Screening crystals that contain oxygen for a target longitudinal speed of sound

The question is which of 9 crystals that contain oxygen reaches a longitudinal speed of sound of 6.1 km/s within 0.2 km/s. Calculations with PBEsol in VASP address one candidate at a time.

The volume per atom of each candidate is known from earlier calculations:

```
candidate                  volume per atom (Å³)
Zn4SiGeO8 (I-4)                           11.73
CsRb5O6 (Imm2)                            22.34
LaCuO3 (cubic perovskite)                 11.15
Zn3CdO4 (Pmm2)                            12.81
MgZrB2O6 (R-3)                             9.86
CdCoO2 (P-4m2)                            13.43
Rb3TaO8 (I-42m)                           16.55
RbHf2GaO6 (P4/mmm)                        14.34
SrCaMn2O6 (Fm-3m)                         10.60
```

For crystals that contain oxygen, earlier results indicate that longitudinal speeds of sound mostly fall as volumes per atom rise. Candidates are chosen accordingly.

Starting with Rb3TaO8, the calculation gives 3.3 km/s. The value is too low. SrCaMn2O6, with a smaller volume per atom of 10.60 Å³, comes next and gives 8.0 km/s. By a linear estimate from the last two results, the target lies at about 13.01 Å³ in volume per atom. Next is Zn3CdO4 (12.81 Å³): 5.4 km/s. From a straight line through the last two points, the target corresponds to a volume per atom of about 12.21 Å³. Zn4SiGeO8, at 11.73 Å³, comes nearest among those left and yields 6.1 km/s. This crystal satisfies the search for 6.1 km/s. Total: four runs.